The question was which of 12 crystals that contain gallium would give a Young's modulus of 41.6 GPa, with a tolerance of 7.0 GPa. Candidates were calculated one after the other with SevenNet-l3i5 in SevenNet. Before the search began, we collected the formation energy of each candidate from earlier calculations, as shown in the table.

```
candidate     structure  formation energy (eV/atom)
GaIn4As5            R3m                       -0.24
Al2Ga2InSb5          C2                       -0.14
Al2Ga5BiO12          R3                       -1.96
Y3Al4GaO12           R3                       -3.02
YGaN2            Pmc2_1                       -0.92
Mg2Ga3InO8         R-3m                       -2.04
VGaGe              Fdd2                       -0.22
Ti2GaN              R3m                       -1.22
Zn2Al2GaInO8       C2/m                       -2.10
AlGaInAs3            Cm                       -0.36
YSc6GaN8             Pm                       -1.65
Mg2GaNi3           R-3m                       -0.37
```

Among crystals that contain gallium, earlier results indicated that the Young's modulus was mostly lower where the formation energy was higher. The search was guided by this.

1. VGaGe was taken first, and its Young's modulus came out at 148.8 GPa.
2. The result was above the target, and we moved to a higher formation energy with Al2Ga2InSb5 (-0.14 eV/atom), which gave 43.7 GPa.

This crystal met the requirement, and no further candidates were checked.